To find the strain along [001] under uniaxial stress at which PbS (rock salt) has a volume per atom of 25.907 Å³ (within 0.040 Å³), calculations were run with PBEsol using Quantum ESPRESSO. The settings covered by the runs are -1.2, 0, +1.2 and +2.4 %. No other settings can be checked with this data.

The search starts at 0 %, where the result is 25.640 Å³. At this point the value is too low. The search continues on the side given by the fact that stretching a crystal usually gives it more volume, which leads to +2.4 % and a result of 26.130 Å³. A linear estimate from the last two runs gives about +1.3 %. The next run is therefore at +1.2 %, the nearest available setting, and the result is 25.889 Å³. Since this falls within the tolerance, the search is complete.